Share of Hf replaced by Sc and the bulk modulus of HfB2 (P6/mmm)

This section determines the share of Hf replaced by Sc at which the bulk modulus of HfB2 (P6/mmm) reaches 199.45 GPa, within 3.00 GPa, using PBEsol calculations in VASP 6.6.1. Calculations are available only at the settings 0, 25, 50, 75 and 100 %.

At 50 %, the initial run gives 233.01 GPa.

As the value exceeds the target and the direction of change is not yet known, a further run at 25 % is made. It yields 249.95 GPa.

A linear estimate from the last two results places the target near 100 %. The closest setting available, 100 %, yields 200.67 GPa.

This satisfies the tolerance, which concludes the search.